Among 12 crystals that contain lithium, one is sought whose Fermi velocity equals 7.8 ×10⁵ m/s within 0.3 ×10⁵ m/s. Each candidate is calculated in turn with PBE in Elk 10.4.9. The atomic positions and cell shapes were optimized in advance with another method, PBEsol. The table lists each candidate together with its mean atomic mass, which is already known.

| candidate | structure | mean atomic mass (u) |
|---|---|---|
| Li2GaRh | F-43m | 47 |
| Li2GaIr | F-43m | 69 |
| Li3Mg | Fm-3m | 11 |
| Ca2LiTl | Heusler | 73 |
| LiAgSe | P4/mmm | 65 |
| LiHg | CsCl type | 104 |
| LiAs | NiAs type | 41 |
| LiCd2Pt | Heusler | 107 |
| LiCdAg2 | Heusler | 84 |
| LiInSe | P4/mmm | 67 |
| LiSc | CsCl type | 26 |
| Li2GaPt | F-43m | 70 |

The choice is guided by earlier results for crystals that contain lithium, in which a higher mean atomic mass was mostly accompanied by a higher Fermi velocity.

For the first candidate, LiCdAg2, the calculated Fermi velocity is 12.1 ×10⁵ m/s.

The value exceeds the target. The next choice is Li2GaRh, which has a lower mean atomic mass of 47 u, and the calculation gives 7.9 ×10⁵ m/s.

Since this result is within the tolerance of the target value, the search among the candidates is complete.